A crystal is sought among 12 crystals that contain cadmium whose effective hole mass lies within 0.020 mₑ of 0.592 mₑ. The candidates are calculated in turn with PBE, run in GPAW 26.7.0. All calculations used structures previously relaxed with PBEsol. Earlier calculations give the following values of band gap for the candidates.

\begin{tabular}{lr}
\hline
candidate & band gap (eV) \\
\hline
ZnCd3TeSe3 (P3m1) & 0.63 \\
ZnCd3HgS5 (Cm) & 0.85 \\
Cd3SeS2 (P31m) & 0.95 \\
ZnCd2HgS4 (P3m1) & 0.67 \\
BeCd3Se2S2 (P3m1) & 0.96 \\
Cd2TeS (P-4m2) & 0.57 \\
BeCdSeS (R3m) & 1.97 \\
MgCd3Se2S2 (Cmm2) & 1.29 \\
Zn3Cd3Se5S (P3m1) & 0.68 \\
TiCd2SnO6 (R3) & 2.24 \\
MgZn4CdO6 (P3m1) & 0.38 \\
AlCd2AgS4 (Pmn2\_1) & 1.50 \\
\hline
\end{tabular}

Earlier results for crystals that contain cadmium show that those with a larger band gap mostly have a larger effective hole mass. This guides the choice of candidates.

1. We start with MgCd3Se2S2, which gives 0.325 mₑ.
2. A candidate with a larger band gap should bring the value up. The next one is AlCd2AgS4, whose band gap is 1.50 eV, and it gives 0.590 mₑ.

With a result this close to 0.592 mₑ, this crystal is the one looked for, and the search is complete.